How the pressure was adjusted to set the density of MgAg2 (Cmcm)

We searched for the pressure at which MgAg2 (Cmcm) had a density of 8.0 g/cm³, allowing a deviation of 0.1 g/cm³. All runs used PBEsol in GPAW. We restricted ourselves to 0, 4, 8 and 12 GPa, because no calculations could be carried out at any other setting.

At 0 GPa, the first calculation gave 7.7 g/cm³. We were too low at this stage. Since pressure raises the density, we moved to 8 GPa, on the side that should correct this. That run gave 8.3 g/cm³. The last two runs defined a straight line, which met the target at about 4.0 GPa. We chose 4 GPa as the nearest setting, and it gave 8.0 g/cm³. This met the target of 8.0 g/cm³ within the tolerance, so we stopped.